### Selecting from crystals of space group Fm-3m by target density

Calculations with PBE in VASP 6.6.1 are run on one candidate at a time to find which of 10 crystals of space group Fm-3m has a density of 2.380 g/cm³, within 0.200 g/cm³.

The candidates are listed below with their mean atomic mass, which is already known.

```
candidate     mean atomic mass (u)
Li6CoCl8                        26
Cs3CoF6                         57
Cs2TlNiF6                       64
Cs2LiInBr6                      87
Ba2NiMoO6                       53
Sr2NiReO6                       52
KLaSn2O6                        51
Au3W                           194
Cs2CdFeSi6N6                    43
YAl3                            42
```

Earlier results suggest that, within crystals of space group Fm-3m, the density is mostly higher where the mean atomic mass is higher. This informs the next choice.

A first calculation, for Cs3CoF6, gives 4.328 g/cm³. As the value is above the target, YAl3 is chosen next for its lower mean atomic mass of 42 u. It yields 3.516 g/cm³. Above target. Next is Li6CoCl8, whose mean atomic mass is lower, at 26 u. It returns 2.348 g/cm³. This crystal is the one sought, and the search ends.